To find the biaxial strain in the (010) plane at which PdPtSi2 (P2_1/m) attains a density of 9.845 g/cm³, within 0.010 g/cm³, we performed a series of PET-OMat-S calculations with UPET. Since runs are possible only at -3, -2, -1 and 0 %, the answer is restricted to these values.

The search started from 0 %, which gives a value of 9.762 g/cm³. It is known that stretching a crystal usually lowers its density. As the current result was too low, this pointed to -2 % as the next setting, and the run there gave 9.921 g/cm³. A straight line through the last two results reaches the target at about -1.0 %. The nearest available setting is -1 %, which gives 9.840 g/cm³. This value lies within the tolerance, so the search was complete after three runs.